Using MACE-MPA-0+D3(BJ) in MACE, I searched for the biaxial strain in the (0001) plane at which ZrTiS4 (P-3m1) has a mean nearest-neighbour distance of 2.5121 Å, to within 0.0020 Å. The available runs cover -2.4, -1.2, 0, +1.2 and +2.4 % and nothing in between.

I start at 0 % and get 2.4946 Å.
With the value too low, I used what is known from physics: stretching a crystal usually moves its atoms apart. That pointed me to +1.2 %, and the run gave 2.5031 Å.
From a straight line through the last two runs I expect the target near +2.5 %, so I go to +2.4 %, the closest available. The result is 2.5116 Å.
That is within the tolerance, so I ended the search here after three runs.